Here the strain along [0001] under uniaxial stress is varied until the calculated volume per atom of Si4GeC3 (P6_3mc) lies within 0.020 Å³ of 12.349 Å³. All runs use PBEsol in GPAW. The available settings are -4.5, -3, -1.5 and 0 %, and runs at any other setting are not possible.

The initial run is made at 0 % and returns 12.634 Å³.

It is known that stretching a crystal usually gives it more volume. With the value so far too high, the workflow continues on the side this indicates and calculates -3 %, which yields 12.362 Å³.

The result is within the tolerance, so the workflow accepts it and stops the search.